At which pressure does the lattice parameter a of AlAgS2 (I-42d) come to 5.68 Å, within 0.01 Å? We determine this with vdW-DF-cx in SIESTA. The available settings are 0, 1, 2 and 3 GPa, and no others.

A first calculation at 1 GPa gives 5.72 Å. The value so far is too high. Since pressure usually shortens the lattice parameters, the next run moves to 2 GPa, which gives 5.70 Å. Drawing a straight line through the last two results, we expect the target at about 3.0 GPa. The nearest setting, 3 GPa, yields 5.68 Å. This lies within the tolerance of the target, so the search ends.

All runs discussed above appear below, listed in the order in which they ran.

| pressure (GPa) | a (Å) |
|---|---|
| 1 | 5.72 |
| 2 | 5.70 |
| 3 | 5.68 |